Setting the mean nearest-neighbour distance of Rh (fcc) by variation of share of Rh replaced by Pt

At which share of Rh replaced by Pt does the mean nearest-neighbour distance of Rh (fcc) reach 2.731 Å, within 0.005 Å? This is determined by calculations with PET-OMAD-S in UPET 0.3.1. The available settings are limited to 0, 37.5, 62.5, 75 and 100 %.

The first run is made at 0 %. Result: 2.671 Å. 37.5 % was chosen next, because the first run, made at one end of the range, had given a value that was too low and left settings on only one side. It gave 2.706 Å. The linear estimate is about 64 %. Nearest setting: 62.5 %. Result: 2.730 Å. This is within the tolerance, and the search ends.